Among 13 sheets that contain zirconium, I searched for one whose band gap is 0.46 eV to within 0.04 eV. Each candidate was calculated separately with WC in SIESTA.

For each candidate, the mean nearest-neighbour distance from earlier calculations is as follows.

| candidate | mean nearest-neighbour distance (Å) |
|---|---|
| ZrHfSn2Te8 | 2.896 |
| ZrHfSn2S8 | 2.540 |
| ZrHf2Se6 | 2.672 |
| ZrHf2S6 | 2.537 |
| ZrSnTe4 | 2.908 |
| ZrSnSe4 | 2.708 |
| ZrSeS | 2.598 |
| ZrSn3S8 | 2.581 |
| ZrTaMoSe6 | 2.603 |
| ZrHfSn2Se8 | 2.676 |
| ZrTiSnS6 | 2.469 |
| ZrNbWS6 | 2.459 |
| ZrSe2 | 2.691 |

For sheets that contain zirconium, earlier results show that a larger mean nearest-neighbour distance mostly goes with a smaller band gap, and I choose the next candidate on that basis.

1. Starting candidate: ZrHfSn2S8, result 1.20 eV.
2. To bring the value down, I picked ZrSnSe4, with a larger mean nearest-neighbour distance (2.708 Å), and got 0.00 eV.
3. By a linear estimate from the last two results, the target corresponds to a mean nearest-neighbour distance near 2.644 Å. The closest candidate left is ZrHf2Se6, at 2.672 Å. It gave 0.53 eV.
4. Linear estimate: mean nearest-neighbour distance of about 2.677 Å. Nearest remaining candidate: ZrHfSn2Se8, 2.676 Å. Result: 0.60 eV.
5. The result for ZrHfSn2Se8 moved away from the target, against the rule of thumb, so mean nearest-neighbour distance alone does not settle the matter. I continued the search. To bring the value down, I picked ZrSe2, with a larger mean nearest-neighbour distance (2.691 Å), and got 0.45 eV.

That matches the target of 0.46 eV within the tolerance, so this is the crystal I was after.